The goal is a work function of 4.619 eV, within 0.030 eV, among 8 films with (110) faces that contain ruthenium. The candidates are calculated one by one with PBEsol in VASP. Below is the mean nearest-neighbour distance of every candidate as obtained in earlier calculations.

| candidate | crystal structure | film | mean nearest-neighbour distance (Å) |
|---|---|---|---|
| Al2NiRu(110) | P4/mmm | 10.5 Å | 2.49 |
| Ta3Ru(110) | P4/mmm | 6.8 Å | 2.69 |
| Hf3Nb2Ru5(110) | – | 11 Å, Nb at the surface | 2.69 |
| MgZrInRu(110) | P4mm | 9.3 Å | 2.73 |
| ZrRu(110) | – | 11 Å, Ru at the surface | 2.74 |
| TiTaCoRu(110) | P4mm | 4.3 Å | 2.43 |
| ZnIrRuSn(110) | P4mm | 6.6 Å | 2.61 |
| Al4CoPtRu2(110) | P4/mmm | 6.3 Å | 2.51 |

The choice is guided by a pattern seen in earlier results for films with (110) faces that contain ruthenium: a larger mean nearest-neighbour distance mostly comes with a smaller work function. For Al2NiRu(110), the first candidate, the calculation yields 4.880 eV. The target lies below this value. The next crystal should have a larger mean nearest-neighbour distance, and ZnIrRuSn(110), at 2.61 Å, is chosen. Its result is 4.818 eV. Because the result is too high, we choose Ta3Ru(110) next, whose mean nearest-neighbour distance of 2.69 Å is larger. Its value is 4.615 eV. This is the crystal we were looking for, so the search ends here, after three runs.